Which of 10 crystals that contain nickel has a transverse speed of sound of 2.57 km/s, within 0.04 km/s? To answer this, we calculated the transverse speed of sound of the candidates one at a time, with PET-OMat-S in UPET. For each candidate we already had the mean atomic mass, as shown in the following table.

| candidate | structure | mean atomic mass (u) |
|---|---|---|
| NiRuGe2 | Pmn2_1 | 76.26 |
| FeNi2 | I4/mmm | 57.74 |
| FeNiB | Ima2 | 41.78 |
| Co2NiAg | Pmm2 | 71.11 |
| FeNi2Mo | P4/mmm | 67.30 |
| NiCuAuPt | Pmm2 | 128.57 |
| Co2NiPtSi8 | P2/m | 49.69 |
| Li3Co4Ni2Ge3 | Imm2 | 49.32 |
| NiPt3Si4 | Pm | 94.53 |
| Nb2Ni3Ag | R-3m | 78.29 |

Among crystals that contain nickel, a higher mean atomic mass has generally gone together with a lower transverse speed of sound in earlier results, so the search was steered accordingly.

A first calculation, for FeNiB, yielded a transverse speed of sound of 3.50 km/s.

That was higher than wanted, so the search continued with NiPt3Si4, which has a higher mean atomic mass at 94.53 u. Its result was 2.43 km/s.

The last two results, joined by a straight line, suggest a mean atomic mass of about 87.63 u. The nearest remaining candidate is Nb2Ni3Ag (78.29 u), for which we found 2.73 km/s.

Taken together, the results so far and the rule that guided the search place the wanted crystal at a mean atomic mass between 78.29 u and 94.53 u, yet none of the untried candidates falls in that range, so the search ends here without a match. The closest result was that of NiPt3Si4, at 2.43 km/s.